Finding the share of Ru replaced by Pd that gives RuSi (CsCl type) the wanted lattice parameter a

At which share of Ru replaced by Pd does the lattice parameter a of RuSi (CsCl type) reach 2.945 Å, within 0.001 Å? We answer this with calculations using PET-OMat-S in UPET. We can only run the calculations at the following settings: 0, 3.12, 6.25 and 12.5 %. Values in between are not available.

At 0 %, the first calculation gives 2.936 Å. Here is what we know so far: the first run used the end of the range, and its value is too low. The remaining settings all lie on one side of it. Trying 3.12 % next, we get 2.940 Å. A linear estimate based on the last two runs points to about 7.0 %. At 6.25 %, the nearest available setting, the result is 2.945 Å. Good, that lies within the tolerance of the target value. The search ends here.